# Which of the crystals of space group P3m1 that contain iridium reaches the wanted Fermi velocity

This section describes a search among 9 crystals of space group P3m1 that contain iridium for a Fermi velocity of 3.0 ×10⁵ m/s, within a tolerance of 0.1 ×10⁵ m/s. Each candidate was calculated in turn with LDA as implemented in VASP.

The table below gives the volume per atom for each candidate, as obtained in earlier calculations.

| candidate | volume per atom (Å³) |
|---|---|
| AlCoCuIr | 12.24 |
| Ag2RhIr | 14.76 |
| CoCuAgIr | 13.00 |
| Pt2RhIr | 14.27 |
| CoNiCuIr | 11.63 |
| CoCuRhIr | 12.38 |
| NiIrRu2 | 12.73 |
| Al2RhIr | 14.12 |
| Cu2RhIr | 12.57 |

Among crystals of space group P3m1 that contain iridium, a larger volume per atom mostly goes with a higher Fermi velocity, according to earlier results. This guides which candidate to try next.

We started with Pt2RhIr, which gives 3.5 ×10⁵ m/s.

The value lies above the target. A crystal with a smaller volume per atom is therefore next: Al2RhIr, whose volume per atom is 14.12 Å³. It gives 4.5 ×10⁵ m/s.

For Al2RhIr, the value moved away from the target instead of toward it. Clearly the volume per atom is not the only factor, but the search goes on. Since the result is too high, we moved to a smaller volume per atom and calculated CoCuRhIr (12.38 Å³), obtaining 3.0 ×10⁵ m/s.

The calculation for CoCuRhIr gives 3.0 ×10⁵ m/s, which is close enough to 3.0 ×10⁵ m/s. This took three runs in all.